Using PET-OMat-S in UPET 0.3.1, we searched for the biaxial strain in the (001) plane at which Al2NiRu (P4/mmm) has a density of 6.98 g/cm³, within 0.01 g/cm³. Only -3, -2, -1 and 0 % are available as settings for the runs.

The run at -2 % gives 7.06 g/cm³.

It is known that stretching a crystal usually lowers its density. The result so far was too high, so the next setting was -1 %. This gave 6.98 g/cm³. This meets the target within the tolerance. The search required two runs.